Finding the biaxial strain in the (001) plane that gives Mg2ZnO3 (I4/mmm) a chosen phonon-limited electron mobility at 300 K in the strained plane

The aim here is a phonon-limited electron mobility at 300 K in the strained plane of 213 cm²/(V s) for Mg2ZnO3 (I4/mmm), to within 3 cm²/(V s), by adjusting the biaxial strain in the (001) plane. Each trial is a calculation with PBEsol in Quantum ESPRESSO 7.5. For the mobility, the bands were fitted to HSE06 in VASP, and the electron–phonon couplings come from a GGA in Quantum ESPRESSO. Only the following settings can be computed: 0, +0.75, +1.5 and +2.25 %.

The search opens at 0 %, with a result of 270 cm²/(V s). The first run already used a setting at one end of the available range, and its result came out too high. That leaves only settings on one side to try, so the next run uses +1.5 %. It gives 234 cm²/(V s). A straight line through the last two runs reaches the target at about +2.38 %. The nearest available setting is +2.25 %, which gives 214 cm²/(V s). The target of 213 cm²/(V s) has now been reached closely enough, and the search finishes after three runs.

Taken together, the runs described above look like this, listed in the order they were performed.

| strain (%) | phonon-limited electron mobility at 300 K in the strained plane (cm²/(V s)) |
|---|---|
| 0 | 270 |
| 1.5 | 234 |
| 2.25 | 214 |